At which biaxial strain in the (0001) plane does the density of states at the Fermi level of La2ZnNiS6 (R-3) come to 0.44 states/eV per atom, within 0.01 states/eV per atom? Calculations with PBE, carried out in SIESTA 5.4.2, are used to answer this. Calculations can be carried out only at the following settings: 0, +1, +2 and +3 %.

The first run, at 0 %, gives 0.40 states/eV per atom. The first run, at the extreme setting, gave a value that was too low, which leaves only one direction open. The run at +2 % comes next and yields 0.47 states/eV per atom.

A linear estimate from the last two results places the target at about +1.1 %. The closest setting available, +1 %, gives 0.44 states/eV per atom. This result is acceptable within the tolerance, which ends the search.